To see where the formation energy of Ag4TeSe5 (I4/m) comes to 0.0294 eV/atom within 0.0040 eV/atom, I varied the share of Se replaced by S and calculated each case with PET-OMat-S in UPET. The settings available to me are 0, 40, 60, 80 and 100 %, and nothing in between.

I began with 80 %, which gave 0.0147 eV/atom. The value was below the target. Since a single run doesn't show the direction, I made a second one at 100 %, which gave 0.0268 eV/atom. That falls within the tolerance, so I did not need further runs. It took two runs in all.